Using PBEsol in CP2K, we look for the strain along [001] under uniaxial stress at which SnS (Pnma) reaches a volume per atom of 24.158 Å³, allowing 0.020 Å³ either way. Runs can only be done at the following settings: -2, -1, 0, +1 and +2 %.

Starting at 0 %, we get 24.337 Å³.

Given that stretching a crystal usually gives it more volume, and with the last value too high, the search moves on to -1 %. That run gives 24.247 Å³.

Drawing a straight line through the last two results puts the target near -2.0 %. We run the closest setting, -2 %, and get 24.161 Å³.

That lands within the tolerance, so we are done after three runs.

For reference, this is the full list of runs, oldest first:

\begin{tabular}{lr}
\hline
strain (\%) & volume per atom (Å³) \\
\hline
0 & 24.337 \\
-1 & 24.247 \\
-2 & 24.161 \\
\hline
\end{tabular}